Identifying a crystal with the target maximum zone-centre phonon frequency without LO shift among crystals of space group P6/mmm

Among 9 crystals of space group P6/mmm, we look for one with a maximum zone-centre phonon frequency without LO shift of 166.14 cm⁻¹ within 40.00 cm⁻¹, calculating candidates one at a time with PBEsol in SIESTA. The known mean atomic mass of the candidates is as follows:

```
candidate,mean atomic mass (u)
ScH2Cl,21
YH2Cl,32
MnB2,26
LaRu3Si2,83
LaH2Cl,44
TiCu2,58
YB2,37
TiB2,23
Zr,91
```

Earlier results for crystals of space group P6/mmm show that those with a higher mean atomic mass mostly have a lower maximum zone-centre phonon frequency without LO shift, which guides the choice.

The search begins with TiB2, with a maximum zone-centre phonon frequency without LO shift of 909.30 cm⁻¹. This is too high, so a crystal with a higher mean atomic mass follows: TiCu2 (58 u), which gives 259.07 cm⁻¹. A higher mean atomic mass should lower the result, so LaRu3Si2 (83 u) is calculated next, giving 433.31 cm⁻¹. Contrary to the rule of thumb, the result moved away from the target with LaRu3Si2. Factors other than the mean atomic mass play a role, and we go on. Since the result is too high, we turn to a higher mean atomic mass and take Zr (91 u). It gives 151.62 cm⁻¹. This crystal matches the target of 166.14 cm⁻¹ within tolerance and is the one sought, found after four runs.